Progress report: searching crystals that contain ruthenium for a chosen elastic constant C44

Using r2SCAN in GPAW, we calculate the elastic constant C44 of 14 crystals that contain ruthenium one at a time until we find one at 117.7 GPa, within 5.0 GPa. For each candidate, the volume per atom is known from previous calculations, as listed below.

```
candidate,volume per atom (Å³)
TiRuTe (half-Heusler),18.90
Ru3W (Cu3Au type),14.14
NbCoRu2 (P4/mmm),13.68
TaRu3 (Cu3Au type),14.58
Al2Ru (antifluorite),16.54
ScRu (CsCl type),16.35
ZrRu (CsCl type),17.32
Ni3Ru (Cu3Au type),11.30
NbAlRu2 (Heusler),14.62
NbRu3 (Cu3Au type),14.55
AlRu (CsCl type),13.37
Al2Ru (I4/mmm),13.79
NbRu (P4/mmm),15.82
LiRu2W (Heusler),13.60
```

Within crystals that contain ruthenium, earlier results link a larger volume per atom to a lower elastic constant C44 in most cases. This relation shapes the choice of candidates.

1. For the first candidate, ScRu, the result is 43.9 GPa.
2. Since the value is too low, we picked Ru3W, which has a smaller volume per atom of 14.14 Å³. The result is 236.7 GPa.
3. A straight line through the last two results puts the target at a volume per atom of about 15.50 Å³. Of the remaining candidates, NbRu (15.82 Å³) comes nearest, and it gives 50.9 GPa.
4. A linear estimate from the two most recent results gives a volume per atom of about 15.22 Å³. The nearest remaining crystal is NbAlRu2, with 14.62 Å³, and it gives 127.8 GPa.

After four runs, we stop here without a suitable crystal. To meet the target of 117.7 GPa, the volume per atom should lie between 14.62 Å³ and 15.82 Å³, as both our results and the search rule indicate. No remaining candidate has volume per atom in that interval. The closest we came was NbAlRu2, with 127.8 GPa.